**Ga2AsP (R3m): setting the mean nearest-neighbour distance by biaxial strain in the (11-20) plane**

This brief seeks the biaxial strain in the (11-20) plane that brings the mean nearest-neighbour distance of Ga2AsP (R3m) to 2.4308 Å within 0.0020 Å, using PET-OMat-S in UPET. Calculations are restricted to -1.5, -0.75, 0, +0.75 and +1.5 %, with no values in between.

At 0 %, the first result is 2.4112 Å.

The value so far is too low. Since stretching a crystal usually moves its atoms apart, the next setting is +0.75 %, which gives 2.4203 Å.

By a linear estimate the target lies at about +1.62 %. The nearest setting is +1.5 %, and it returns 2.4295 Å.

That meets the target of 2.4308 Å within the tolerance, and the search stops after three runs.